The question: which of 10 crystals that contain lanthanum has a volume per atom of 13.5 Å³, within 0.7 Å³? The volume per atom is calculated with MACE-MPA-0 in MACE 0.3.16, one candidate at a time.

Each candidate's mean atomic mass is known in advance, as follows:

| candidate | structure | mean atomic mass (u) |
|---|---|---|
| LaYSe3 | P3m1 | 93 |
| LaMgPO | R-3m | 53 |
| LaAlO3 | I4/mcm | 43 |
| LaYNb2O8 | P2 | 45 |
| LaNiPd4 | Cmmm | 104 |
| La3Lu | Imm2 | 148 |
| La2HfPbO6 | R-3 | 76 |
| La4Pt3O10 | I4/mmm | 77 |
| LaTiAl2O6 | R32 | 34 |
| SrLaTi2O6 | I-42m | 42 |

We know something from earlier results. In crystals that contain lanthanum, the volume per atom is mostly larger when the mean atomic mass is higher. The search uses this.

We calculate La3Lu first. Its volume per atom is 35.1 Å³. The result is too high. LaMgPO has a lower mean atomic mass, namely 53 u. It comes out at 19.6 Å³. Too high. The next choice is LaTiAl2O6, whose mean atomic mass is lower, at 34 u. Its result is 10.4 Å³. Drawing a straight line through the last two results gives about 40 u for the mean atomic mass. Of those left, SrLaTi2O6 (42 u) is nearest: 12.3 Å³. Linear estimate from the last two results: mean atomic mass about 47 u. Closest remaining candidate LaYNb2O8 (45 u) gives 13.4 Å³. The target was 13.5 Å³. This crystal meets it, so the search stops here.